The task: among 10 crystals of the CsCl type, find one with a maximum zone-centre phonon frequency without LO shift of 281.63 cm⁻¹, within 7.00 cm⁻¹. Each candidate takes a PET-OMAD-S calculation in UPET, run one after another. We start from the mean nearest-neighbour distance values of the candidates, which come from earlier calculations:

```
candidate  mean nearest-neighbour distance (Å)
LiAu                                      2.65
GaIr                                      2.61
RbAu                                      3.49
HfCu                                      2.77
AlRh                                      2.57
GaRh                                      2.59
ScPt                                      2.82
MgRh                                      2.67
InRh                                      2.76
LuPd                                      2.94
```

We can use a trend from earlier results: in crystals of the CsCl type, a larger mean nearest-neighbour distance usually comes with a lower maximum zone-centre phonon frequency without LO shift. Starting with RbAu, we get a maximum zone-centre phonon frequency without LO shift of 73.37 cm⁻¹. Since the value is too low, the next candidate has a smaller mean nearest-neighbour distance: ScPt with 2.82 Å, giving 164.94 cm⁻¹. This lies below the target. A crystal with a smaller mean nearest-neighbour distance comes next, namely AlRh (2.57 Å), and the result is 281.10 cm⁻¹. This is the crystal we were looking for.